The aim is to find the biaxial strain in the (001) plane at which the mean nearest-neighbour distance of Si3Sn (P-4m2) reaches 2.457 Å within 0.002 Å. Each run uses r2SCAN in the unnamed plane-wave code. Only the settings -1.6, -0.8, 0, +0.8 and +1.6 % are available for calculation.

Starting at 0 %, the result is 2.440 Å.

The search has so far given a value that is too low. We used the fact that stretching a crystal usually moves its atoms apart to choose the next setting. That setting is +1.6 %. The result is 2.457 Å. This result matches the target of 2.457 Å within the tolerance. The search ends here, after two runs.